Sought is the biaxial strain in the (0001) plane at which Ti2CN (R-3m) has a Fermi velocity of 5.973 ×10⁵ m/s (within 0.020 ×10⁵ m/s). Calculations with PBEsol in VASP 6.6.1 are used for this. No settings other than 0, +1, +2 and +3 % are accessible for the runs.

A starting run at 0 % yields 6.098 ×10⁵ m/s.

Too high a value was returned by the first run, made at an extreme setting. This left settings on a single side, of which +2 % was taken next. It gave 5.926 ×10⁵ m/s.

Linear estimation from the last two runs points to about +1.5 %, so +1 % is used as the nearest setting. This yields 6.013 ×10⁵ m/s.

Between the neighbouring settings +1 % and +2 % the target of 5.973 ×10⁵ m/s is crossed, yet neither result falls within the tolerance. The best result, 6.013 ×10⁵ m/s, was obtained at +1 %. If a straight line is drawn between the two results, 5.973 ×10⁵ m/s is reached at about +1.5 %.

A complete list of the runs described above is given in the following table, in order of execution.

| strain (%) | mean Fermi velocity (×10⁵ m/s) |
|---|---|
| 0 | 6.098 |
| 2 | 5.926 |
| 1 | 6.013 |